# A search of crystals that contain germanium by formation energy

The question is which of 11 crystals that contain germanium has a formation energy of -1.7136 eV/atom, within 0.0800 eV/atom. I calculated the formation energy for one candidate at a time, with PBEsol in VASP.

Here is the volume per atom of each candidate, taken from earlier calculations.

```
candidate,structure,volume per atom (Å³)
ZrTiSi2Ge2,P2,15.857
KAgGeO3,C2/c,15.214
Ge6TeSe2S3,P1,21.685
Hf2SiGe,Pmmm,17.647
SiGe2SnO8,P3m1,21.618
LuTaGe2O6,P4/mmm,13.572
Co5PdSiGe2,Amm2,11.913
Zr4AlGe,P-6m2,19.412
Si2GeSnO8,P2,9.111
GeSnO4,Pmmm,10.891
HfTiGe2O6,P4/mmm,12.385
```

Earlier results tell us something about crystals that contain germanium. When the volume per atom is larger, the formation energy is mostly higher too. I relied on that. The search began with Hf2SiGe. That gives -0.5320 eV/atom. The result is above the target. I moved to a crystal with a smaller volume per atom, GeSnO4 with 10.891 Å³. It comes out at -1.6984 eV/atom. This is the one. The search among the crystals stops here.